We want to find the share of Hg replaced by Cd at which ZnHgTeSe (P3m1) has a band gap of 1.14 eV, within 0.03 eV. The runs are done with PBE0, using VASP 6.6.1. The structures used here were not relaxed with the same method. They had been relaxed earlier with PBEsol. The calculations are limited to a fixed set of settings, namely 0, 33.3, 66.7 and 100 %, and no values in between are available.

A first run at 0 % yields 0.96 eV. The first run used a setting at one end of the available range, and its value came out too low. Only settings on one side remain, so the next run uses 33.3 %. It gives 1.16 eV. With this the target of 1.14 eV is reached within the tolerance, and the search ends after two runs. Between the runs, by interpolation, precisely 1.14 eV corresponds to about 30.0 %.